### Finding the biaxial strain in the (0001) plane that gives Ge2SnPbTe5 (P3m1) a target volume per atom

This work finds, by rev-vdW-DF2 calculations with VASP, the biaxial strain in the (0001) plane for which the volume per atom of Ge2SnPbTe5 (P3m1) equals 30.795 Å³ to within 0.030 Å³. We considered exclusively the values 0, +1, +2 and +3 %.

We start at +1 % and obtain 30.484 Å³. Because stretching a crystal usually gives it more volume, a result that is too low points to +3 % as the next setting. This run gives 30.809 Å³.

This lies within the tolerance of the target, so the search ends after two runs. The interpolated setting for exactly 30.795 Å³ is about +2.91 %.